Here the goal is a density of 2.4 g/cm³, to within 0.2 g/cm³, and the candidates are 11 crystals that contain lithium. Using rSCAN in VASP, we calculate them one at a time.

Here is the known mean atomic mass for each candidate:

\begin{tabular}{lr}
\hline
candidate & mean atomic mass (u) \\
\hline
LiF (rock salt) & 13 \\
NaLi2LaSb2 (P-3m1) & 70 \\
Li5TaO5 (C2/m) & 27 \\
Li2AlGaO4 (C2/m) & 22 \\
LiAlAg2 (Heusler) & 62 \\
Li2Ga (P-62m) & 28 \\
LiHF2 (R-3m) & 11 \\
LiBF4 (P-43m) & 16 \\
LiInAg2 (Heusler) & 84 \\
LiLaAg2 (P4/mmm) & 90 \\
LiGaAg2 (Heusler) & 73 \\
\hline
\end{tabular}

Previous results give us a rule of thumb for crystals that contain lithium. When their mean atomic mass is higher, their density is mostly higher too, and this guides the choice. Our first calculation, for LiInAg2, gives 7.9 g/cm³. That is too high, so the next pick has a lower mean atomic mass: LiHF2, at 11 u. It gives 2.3 g/cm³. With this result, the search is over: this is the crystal we wanted, found after two runs.